Which of the crystals that contain silver has the wanted longitudinal speed of sound

One at a time, 11 crystals that contain silver are calculated with MACE-MPA-0 in MACE 0.3.16 until one has a longitudinal speed of sound of 3.246 km/s, within 0.060 km/s. Each candidate has a known volume per atom from earlier calculations. They are as follows.

<table>
<tr><th>candidate</th><th>structure</th><th>volume per atom (Å³)</th></tr>
<tr><td>LiAgO</td><td>P4/mmm</td><td>12.344</td></tr>
<tr><td>AlInAg2Te4</td><td>P222_1</td><td>33.369</td></tr>
<tr><td>Cu3Ag3Sn2</td><td>Pmm2</td><td>17.059</td></tr>
<tr><td>LiGa2Ag</td><td>P2/m</td><td>16.458</td></tr>
<tr><td>Ni3Ag3Sn2</td><td>P-6m2</td><td>16.127</td></tr>
<tr><td>NaLiAg8Cl10</td><td>P-1</td><td>21.948</td></tr>
<tr><td>GaCd2AgSe4</td><td>I-42m</td><td>28.023</td></tr>
<tr><td>Co2Cu3Ag</td><td>Pm</td><td>12.689</td></tr>
<tr><td>InCuAg2</td><td>Pmm2</td><td>17.710</td></tr>
<tr><td>MgAg6P4</td><td>P-6m2</td><td>17.704</td></tr>
<tr><td>Na5Li2AgO4</td><td>C2/m</td><td>14.906</td></tr>
</table>

Earlier results suggest a rule for crystals that contain silver. Those with a larger volume per atom mostly show a lower longitudinal speed of sound, and the next candidate is picked accordingly. Starting with MgAg6P4, the result is 3.566 km/s. That is too high, so next comes a crystal with a larger volume per atom: NaLiAg8Cl10, at 21.948 Å³. It gives 3.045 km/s. That is too low, so next comes a crystal with a smaller volume per atom: InCuAg2, at 17.710 Å³. It gives 3.386 km/s. The search has come to an end with no match for 3.246 km/s. Judging by the results and the rule behind the search, the volume per atom ought to be between 17.710 Å³ and 21.948 Å³. None of the untried candidates sits in that band. Of those tried, InCuAg2 was nearest, with 3.386 km/s.